At which strain along [001] under uniaxial stress does the maximum zone-centre phonon frequency without LO shift of NiSi2 (fluorite) reach 335.43 cm⁻¹, within 3.00 cm⁻¹? Calculations with PBE in SIESTA 5.4.2 answer this. Only a discrete set of settings can be examined here, namely -4.5, -3, -1.5 and 0 %.

A first calculation at 0 % yields 316.86 cm⁻¹. Because the opening run used a setting at the end of the range and fell short, every remaining candidate lies on a single side of it. We take −3 % next and obtain 359.97 cm⁻¹.

By a linear estimate from the two latest runs the target lies at about −1.3 %, so the next run is made at −1.5 %, the nearest setting available. It gives 334.60 cm⁻¹. This lies within the tolerance of the target, so the search ends after three runs.